For MnGaCo2 (Heusler), we look for the strain along [110] under uniaxial stress that gives a transverse strain of -0.18 % within 0.04 %, using MACE-MPA-0 calculations in MACE. Runs are possible only at -1.5, -0.75, +0.75 and +1.5 %, and the search therefore stays within this set.

The first run, at +1.5 %, gives -0.36 %. So far the value is too low. We know that a crystal that is stretched in one direction usually shrinks across it. The next run therefore uses -0.75 % and returns 0.21 %. The last two runs define a line that meets the target at roughly +0.79 %. We take the nearest setting, +0.75 %, and get -0.19 %. That meets the tolerance, so no further run is needed.